Among 9 crystals of space group Pmmm, we look for a density of 13.49 g/cm³, allowing a tolerance of 0.30 g/cm³. The density is computed with PET-OMat-S in UPET, one candidate at a time.

For all candidates, the mean atomic mass is known in advance, as given in the following table.

\begin{tabular}{lr}
\hline
candidate & mean atomic mass (u) \\
\hline
MnFe2Ni3 & 57.1 \\
MnFe2Ni4Pd & 63.5 \\
Al3Co4Ge & 48.7 \\
Mn2Ni3Pt3 & 108.9 \\
Co4PdPt3 & 115.9 \\
NiCuAgSn & 87.2 \\
Al3Ag & 47.2 \\
ZrTa3C4 & 85.3 \\
Mn2Al4CoAu & 59.2 \\
\hline
\end{tabular}

In crystals of space group Pmmm, as earlier results show, those with a higher mean atomic mass mostly also have a higher density. The search is directed accordingly.

1. Starting with Al3Ag, we obtain a density of 4.65 g/cm³.
2. Since the result is too low, the next candidate should have a higher mean atomic mass. We choose Co4PdPt3, with 115.9 u, and obtain 14.36 g/cm³.
3. The last two results define a straight line that reaches the target at a mean atomic mass of about 109.7 u. The nearest candidate still available is Mn2Ni3Pt3, with 108.9 u, and its result is 13.68 g/cm³.

This crystal is therefore the one that was sought, and the search ends after three runs.